Which biaxial strain in the (10-10) plane gives Al2PN (P3m1) the mean nearest-neighbour distance we want?

Using PBE in VASP, I look for the biaxial strain in the (10-10) plane at which the mean nearest-neighbour distance of Al2PN (P3m1) equals 2.029 Å, within 0.001 Å. Runs are available at -2.25, -1.5, -0.75 and 0 % and at no other setting.

I start at 0 % and get 2.037 Å. With the value too high, I look at what we know: stretching a crystal usually moves its atoms apart. This points me to -0.75 %, and that run gives 2.028 Å. This is within the tolerance of the target, so I stop here after two runs.